## Cu2AgSb (F-43m): finding the right pressure for a target density

At which pressure does the density of Cu2AgSb (F-43m) come to 9.474 g/cm³, give or take 0.020 g/cm³? We answer this with PBEsol runs in GPAW. The available settings are limited to 0, 2, 4 and 6 GPa, and the answer must be sought among these.

We started at 2 GPa and got 9.313 g/cm³.

6 GPa is the next setting to try, since the current value is too low and pressure raises the density. It comes out at 9.611 g/cm³.

Going by a linear estimate, about 4.2 GPa. The nearest setting is 4 GPa, giving 9.466 g/cm³.

Close enough to 9.474 g/cm³, so we're done.